Volume per atom of FeCo (CsCl type) as a function of biaxial strain in the (001) plane

The biaxial strain in the (001) plane is sought at which the volume per atom of FeCo (CsCl type) comes to 11.213 Å³, to within 0.010 Å³. Runs use PET-OMat-S with UPET. The answer is limited to the computed settings, which are -3.6, -2.4, -1.2 and 0 %.

A first calculation at 0 % yields 11.479 Å³. The current result is too high, and stretching a crystal usually gives it more volume. The search therefore moves to -1.2 %. This gives 11.386 Å³. A linear estimate through the last two points gives about -3.4 %, so the next run is at -3.6 %. It yields 11.217 Å³. The result lies within the tolerance, and the search stops here.